# NiPt2IrSi4 (Pm): setting the mean nearest-neighbour distance by adjusting the pressure

The question was at which pressure the mean nearest-neighbour distance of NiPt2IrSi4 (Pm) reaches 2.3722 Å, to within 0.0020 Å. I've tried to answer it with PBE calculations in VASP 6.6.1. I should mention that I'm limited to 0, 4, 8 and 16 GPa, and runs at any other setting aren't possible.

The first run, at 16 GPa, gave 2.3534 Å. So far the value had come out too low. As pressure usually brings the atoms closer together, the sensible next step was 4 GPa, and that run gave 2.3843 Å. A linear estimate from the last two points puts the target at roughly 8.7 GPa, so the next run was at 8 GPa, the closest available setting, giving 2.3732 Å. That falls within the tolerance, so no further runs were needed.